The aim is to find, among 9 crystals that contain scandium, one whose effective hole mass comes to 1.86 mₑ, within 0.05 mₑ. I ran mBJ in VASP 6.6.1 for one candidate at a time. The structures used here had already been relaxed with r2SCAN. Here are the candidates with their minimum direct gap, as found in earlier calculations:

| candidate | minimum direct gap (eV) |
|---|---|
| ScNbO4 (P-4m2) | 3.0 |
| MgSc4ZnSe8 (F-43m) | 1.4 |
| YSc2Al3N6 (Amm2) | 2.0 |
| YScAl4N6 (Cm) | 3.7 |
| Sc2PbB2S7 (R32) | 3.0 |
| LuScIn2N4 (P2/m) | 3.0 |
| ScAl3N4 (Pm) | 4.9 |
| ScAl3B4N8 (Pm) | 3.5 |
| Sc2Al3B3N8 (Pm) | 3.1 |

The choice of candidates follows earlier results for crystals that contain scandium: there, those whose minimum direct gap is larger mostly have an effective hole mass that is larger as well.

The first candidate was Sc2Al3B3N8. Its effective hole mass came out as 1.45 mₑ. The value lies below the target, so I went on to ScAl3B4N8, whose minimum direct gap is larger (3.5 eV). It gave 1.84 mₑ. The value is close enough to 1.86 mₑ, so this crystal is the one I wanted, found after two runs.